To find the share of Ta replaced by Bi that brings the gap between filled and empty levels of Ta2O5 (Cmmm) to 1.8 eV (within 0.1 eV), a series of SG4 calculations was run in VASP 6.6.1. Runs are available only at 0, 8.33, 12.5 and 25 %.

First, at 8.33 %: 1.6 eV. Since the value is too low and the direction is not yet known, a second run was made at 25 %. It gives 0.9 eV.

On a linear estimate the target lies at about 3.6 %. Running at the nearest available setting, 0 %, yields 2.1 eV. Result of the search: no setting found. The target, 1.8 eV, falls between the values for the neighbouring settings 0 % and 8.33 %, and neither is close enough. 8.33 % is nearer, at 1.6 eV. Interpolating linearly, the target would be reached at about 5.0 %.